Which of 10 point defects in crystals that contain arsenic has a change in volume per atom of 1.25 %, within 0.20 %? To answer this, the change in volume per atom of one candidate after another is calculated with GFN1-xTB in tblite 0.8.0.

The distance to the site's neighbours of each candidate is already known from earlier calculations and is listed in the table below.

| candidate | crystal structure | defect | mean distance to neighbours (Å) |
|---|---|---|---|
| Al3As2P | Imm2 | Cd-doped, cell of 30 atoms | 2.6863 |
| Al4AsP3 | Pm | 4.17% Ge | 2.5452 |
| Al2GaAs3 | Imm2 | In-doped, cell of 30 atoms | 2.6690 |
| Ga2AsP | Cm | 25% S | 2.5104 |
| Ga2In2AsP3 | R3m | Pb-doped, cell of 32 atoms | 2.6338 |
| Ga3AsP2 | Cm | 8.33% Hg | 2.6502 |
| Ga2InAs2P | P3m1 | 5.56% S | 2.5596 |
| GaInAsP | P3m1 | 25% Si | 2.5383 |
| InAs | zinc blende | 25% Pb | 2.7730 |
| Al4As3P | Pmm2 | 25% Pb | 2.8380 |

Earlier results for point defects in crystals that contain arsenic show that those with a larger distance to the site's neighbours mostly have a larger change in volume per atom. This trend guides the choice of the next candidate. The first calculation, for Ga2InAs2P with 5.56% S, yields a change in volume per atom of 0.41 %. The result lies below the target, so the next choice is Pb-doped Ga2In2AsP3, with a larger distance to the site's neighbours of 2.6338 Å. This gives 1.44 %. The result falls within the tolerance, so this crystal is the one sought, found after two runs.